# Finding a crystal with a given band gap among crystals of space group I-42d

Using GPAW 26.7.0 with PBEsol, we calculate the band gap of 14 crystals of space group I-42d one at a time, until one reaches 3.33 eV within 0.10 eV. Prior to these calculations, each structure was relaxed using r2SCAN. The table below lists the mean atomic mass of each candidate, which is already known.

```
candidate,mean atomic mass (u)
TiS2,37
LiGaSe2,59
MgSiP2,29
LiAlTe2,72
MgSiN2,20
MgSiAs2,51
ZnSnSb2,107
AgGaS2,60
SiO2,20
ZnGeAs2,72
BeGeAs2,58
AlAgTe2,98
GaAgTe2,108
CaSiP2,33
```

The choice is guided by earlier results for crystals of space group I-42d: where the mean atomic mass is higher, the band gap is mostly smaller.

Starting from BeGeAs2, the calculated band gap is 0.65 eV.

With the result too low, we turn to MgSiN2, which has a lower mean atomic mass (20 u). Result: 3.35 eV.

Here the search ends, since this is the crystal that was looked for.